Among 12 crystals of space group P4/mmm, the search looks for a density of 6.675 g/cm³, within 0.500 g/cm³. Each candidate receives its own calculation with PBEsol in ABINIT 10.8.3. The candidates and their known mean atomic masses are as follows.

```
candidate  mean atomic mass (u)
NbRh                      97.91
CuAu                     130.26
CuF2                      33.85
MnIr                     123.58
NiPt                     126.89
Al2Cu                     39.17
NbRu                      96.99
Bi                       208.98
TiRh                      75.39
TaRu                     141.01
ZrTiN2                    41.78
NaBi                     115.98
```

Among crystals of space group P4/mmm, a higher mean atomic mass mostly goes with a higher density, according to earlier results. The search uses this to choose candidates. The first result, for Al2Cu, is 4.119 g/cm³. Since the value lies below the target, the search picks TiRh, whose mean atomic mass of 75.39 u is higher. It gives 8.651 g/cm³. A straight line through the last two results reaches the target at a mean atomic mass near 59.60 u. Nearest among those left is ZrTiN2 (41.78 u), with a result of 6.489 g/cm³. The crystal therefore fits the target, which ends the search.